Among 13 crystals that contain aluminium, we look for one with a mean nearest-neighbour distance of 2.0787 Å within 0.0300 Å. PBEsol calculations in VASP 6.6.1 handle one candidate after the other.

Below, we list the mean atomic mass that is already known for each candidate.

```
candidate        structure  mean atomic mass (u)
AlHgSbSe               R3m                107.08
AlNi4Si              P-6m2                 48.31
Sc3Al3Ga2N8           Cmm2                 29.21
AlBP2                   Cm                 24.93
ScAlGa2N4              R3m                 33.43
Y2Al3N5               R-3m                 32.88
Al2GaIn3As4P2           Pm                 69.15
V2AlBiO8               P-1                 38.82
AlB3N4               P-4m2                 14.43
AlRh2Ir             P4/mmm                106.26
NbAlCN              P4/mmm                 36.48
AlSb           zinc blende                 74.37
LaScAl2N4             R-3m                 36.73
```

Among crystals that contain aluminium, a higher mean atomic mass mostly goes with a larger mean nearest-neighbour distance, according to earlier results. The search uses this to pick candidates. The search begins with LaScAl2N4, which gives 2.1820 Å. Too high, so we choose AlBP2, whose mean atomic mass is lower at 24.93 u. Its result is 2.0849 Å. The result falls within the tolerance of the target, so this crystal is the one sought, found after two runs.